A search by basal-plane Drude plasma energy among crystals that contain carbon

Which of 11 crystals that contain carbon has a basal-plane Drude plasma energy of 5.614 eV, within 0.100 eV? We calculate the basal-plane Drude plasma energy with r2SCAN in the unnamed code, one candidate at a time. Earlier calculations give the Fermi velocity of each candidate, as the following table lists.

| candidate | mean Fermi velocity (×10⁵ m/s) |
|---|---|
| NbC (WC type) | 3.7 |
| Sc2C (R-3m) | 1.9 |
| Hf2GaC (R-3m) | 6.7 |
| V2CN (P-6m2) | 4.2 |
| TaSiC2 (R-3m) | 7.0 |
| VWMoC (P3m1) | 2.7 |
| Nb2GaC (R-3m) | 5.0 |
| Mo2SiC (P-6m2) | 4.5 |
| NbVCO (P3m1) | 3.4 |
| ZrHfCN (P4/mmm) | 9.0 |
| HfTaC2 (R-3m) | 7.9 |

The choice follows a trend from earlier results for crystals that contain carbon: those with a higher Fermi velocity mostly have a higher basal-plane Drude plasma energy.

A first calculation for V2CN yields 3.824 eV. Too low, so we pick a crystal with a higher Fermi velocity, namely TaSiC2 at 7.0 ×10⁵ m/s. It yields 5.593 eV. With this result, the search has found the crystal it needs.